To identify which of 12 crystals that contain oxygen has a density of 4.9 g/cm³, within 0.2 g/cm³, candidates are calculated singly with AM05 in SIESTA. Known values of mean atomic mass for all candidates are given below.

| candidate | structure | mean atomic mass (u) |
|---|---|---|
| Mg2TiSiO6 | Cm | 22 |
| TaBO4 | I4_1/amd | 43 |
| BaSr2Zr3O9 | P-3m1 | 49 |
| BaTi2PbO6 | Amm2 | 54 |
| NaAuO | Cmme | 79 |
| KNbO3 | R3m | 36 |
| Si3GeO8 | P3m1 | 24 |
| KNaSeO4 | P-3m1 | 29 |
| SrGaNO2 | P4/mmm | 41 |
| CaCuO2 | P4/mmm | 34 |
| CsPH2O4 | P2_1/m | 29 |
| SnO2 | Pbcn | 50 |

Among crystals that contain oxygen, those with a higher mean atomic mass have mostly had a higher density in earlier results, and the search uses this as a guide. The calculation for KNaSeO4, chosen first, gives a density of 3.1 g/cm³. With the result too low, the search turns to a higher mean atomic mass. TaBO4, with 43 u, gives 8.0 g/cm³. Drawing a straight line through the two latest results gives a mean atomic mass of roughly 34 u. Among the candidates left, CaCuO2 (34 u) is closest and gives 4.8 g/cm³. This matches the target within the tolerance, so this crystal is the one sought.